Calculations with GFN1-xTB in tblite are used to identify which of 10 crystals that contain gallium reaches a maximum zone-centre phonon frequency without LO shift of 335.55 cm⁻¹, within 3.00 cm⁻¹, by taking the candidates one at a time. Each candidate's volume per atom is available from earlier calculations, and the table that follows sets these values side by side.

```
candidate        volume per atom (Å³)
Ga5As4N (Imm2)                   21.3
ScGa3O6 (R3)                     10.1
Ga2In3P5 (R3m)                   24.6
AlGa5As5P (Pm)                   23.4
Ga7As3P4 (R3m)                   23.1
AlGaInAs3 (Cm)                   23.5
Ga3In2As5 (R3m)                  24.8
AlGa2P3 (Imm2)                   22.1
Al2GaIn2P5 (C2)                  23.3
Al2GaIn2P5 (Cm)                  23.3
```

Since earlier results for crystals that contain gallium show that a larger volume per atom mostly goes with a lower maximum zone-centre phonon frequency without LO shift, the volume per atom of each candidate serves as a guide in choosing which one to try. We start with Ga3In2As5, for which the calculation gives 259.42 cm⁻¹. The result falls short of the target. We therefore choose Ga5As4N, with its smaller volume per atom of 21.3 Å³, and the calculation gives 391.26 cm⁻¹. A straight line through the last two results puts the target at a volume per atom of about 22.8 Å³. Of the candidates left, Ga7As3P4 comes nearest, at 23.1 Å³, and it gives 335.98 cm⁻¹. With that, the search is over, since this crystal matches the target within the tolerance after three runs.